# Matching a specified maximum zone-centre phonon frequency without LO shift among crystals of four elements

Among 11 crystals of four elements, a crystal with a maximum zone-centre phonon frequency without LO shift of 846.83 cm⁻¹ (tolerance 20.00 cm⁻¹) is sought. Each candidate is calculated separately with PBEsol in VASP. Table: volume per atom of each candidate, taken from earlier calculations.

| candidate | structure | volume per atom (Å³) |
|---|---|---|
| LiMgPdSn | F-43m | 16.6 |
| Ba2TiPbO6 | Amm2 | 14.5 |
| BaSn2PbS4 | C2/m | 26.4 |
| TiNb3Al2Ru6 | P-3m1 | 14.5 |
| AlGaIn2Se6 | P-6m2 | 24.3 |
| Ca2HfTiO6 | P4/mmm | 12.4 |
| LiCuBrCl | P3m1 | 20.9 |
| InB2AsP2 | I-4m2 | 16.1 |
| ZnCdHgSe3 | P3m1 | 26.5 |
| NiIrSiGe | Pmm2 | 13.1 |
| Sr2CuAuO4 | C2/m | 14.8 |

For crystals of four elements, earlier results indicate that volume per atom and maximum zone-centre phonon frequency without LO shift mostly move in opposite directions: a larger volume per atom goes with a lower maximum zone-centre phonon frequency without LO shift. This relation is used to select candidates.

For Ba2TiPbO6, the first crystal calculated, the maximum zone-centre phonon frequency without LO shift comes out as 681.73 cm⁻¹. Below target. Selecting a smaller volume per atom: Ca2HfTiO6, volume per atom 12.4 Å³, result 833.69 cm⁻¹. This crystal meets the criterion, which concludes the search.